At which pressure does the mean nearest-neighbour distance of Zn3SnTe4 (P4/mmm) reach 2.827 Å, within 0.002 Å? Calculations with r2SCAN in VASP 6.6.1 answer this. Calculations can be run at 0, 1, 2 and 4 GPa only.

First run at 0 GPa: 2.840 Å. The current value is too high. It is known that pressure usually brings the atoms closer together. The next setting is therefore 2 GPa, giving 2.816 Å. A linear estimate through the last two results gives about 1.1 GPa. Nearest available is 1 GPa: 2.827 Å. This is within the tolerance. The search is complete after three runs.

The following table collects the runs in the sequence in which they were performed.

```
pressure (GPa)  mean nearest-neighbour distance (Å)
0                                             2.840
2                                             2.816
1                                             2.827
```